## The phonon-limited hole mobility at 300 K normal to the strained plane of AlSb (zinc blende) as a function of biaxial strain in the (001) plane: work so far

Using PBEsol in Quantum ESPRESSO, we search for the biaxial strain in the (001) plane that brings the phonon-limited hole mobility at 300 K normal to the strained plane of AlSb (zinc blende) to 1244.07 cm²/(V s), accepting any result within 40.00 cm²/(V s). For the mobility, the bands were fitted to HSE06 in VASP, and the electron–phonon couplings come from a GGA in Quantum ESPRESSO. The setup allows runs at 0, +0.5, +1 and +1.5 % only, and nothing in between.

The search begins at 0 %, with a result of 460.86 cm²/(V s). The first run already used the setting at the end of the range, and its value came out too low. Only settings on one side remain, so the next run used +0.5 %, which gave 574.27 cm²/(V s). We are closer but not there yet, so we continued in the same direction to +1.5 %. It gives 1269.25 cm²/(V s). This lies close enough to the target value of 1244.07 cm²/(V s), so no further runs are needed.